# Finding the share of N replaced by P that gives KNaPbN2 (P-4m2) a set mean nearest-neighbour distance

We look for the share of N replaced by P that brings the mean nearest-neighbour distance of KNaPbN2 (P-4m2) to 2.60 Å, to within 0.01 Å, with PBE calculations run in VASP 6.6.1. Only 0, 25, 50, 75 and 100 % are available as settings for the runs.

The first run, at 0 %, gives 2.47 Å. The first run used an end setting of the range and its result was too low, so only settings on one side remain. The next is 50 %, which gives 2.60 Å. The result is close enough to 2.60 Å, and the search ends here.